The question is which biaxial strain in the (0001) plane brings the volume per atom of MoS2 (R3m) to 17.18 Å³ within 0.04 Å³. I calculate this with PBE+D3(BJ) in VASP. The available settings are -3, -2, -1 and 0 %, and I have no runs between them.

Starting at -1 %, I get 16.92 Å³.

The last result was too low. Since stretching a crystal usually gives it more volume, the target lies toward 0 %, and that run gave 17.17 Å³. With this, the search is done. The result is within the tolerance, and it took two runs.